The aim is to find the biaxial strain in the (11-20) plane giving Al2GaIn3N6 (P3m1) a minimum direct gap of 1.744 eV, accurate to 0.020 eV. Each run is an HSE06@PBE calculation in GPAW. The crystal structures were relaxed beforehand with PBEsol. Only the settings -2.4, -1.2, 0, +1.2 and +2.4 % are available for runs.

The search begins with a run at +1.2 %, giving 1.486 eV. This is below the target. With only one point, the direction is not yet clear, so we try +2.4 % next, which gives 1.317 eV. Since the last step took the result further from the target, we go the other way to 0 %. The result is 1.644 eV. On a straight line through the two most recent points, the target would be met at about -0.7 %. The closest available setting, -1.2 %, gives 1.696 eV. A linear estimate from the last two runs gives about -2.3 %. The nearest setting we can use is -2.4 %, and it yields 1.738 eV. That is within the tolerance, and the search is complete.